Using Stillinger-Weber in LAMMPS 22 Jul 2025, we will search for the biaxial strain in its plane at which the mean nearest-neighbour distance of W2Se3S (single layer) comes to 2.505 Å, allowing a deviation of 0.007 Å. Before you choose, check which settings are available. The calculations exist only for 0, +1.2, +2.4 and +4.8 %.

At 0 %, the first run comes out at 2.458 Å. So far the value is too low. Since stretching a crystal usually moves its atoms apart, the next setting should lie on the side this points to, so we try +1.2 %. It gives 2.475 Å. Using a straight line through the two latest results, the estimate is about +3.3 %. The closest setting we can use is +2.4 %, and it yields 2.491 Å. Right direction, not far enough. So the next setting is +4.8 %, and the result is 2.524 Å. Here no available setting hits the target. Between +2.4 % and +4.8 %, two neighbours, the results fall on either side of 2.505 Å, and both miss the tolerance. The nearest result comes from +2.4 %: 2.491 Å. A straight-line estimate puts the target at about +3.4 %.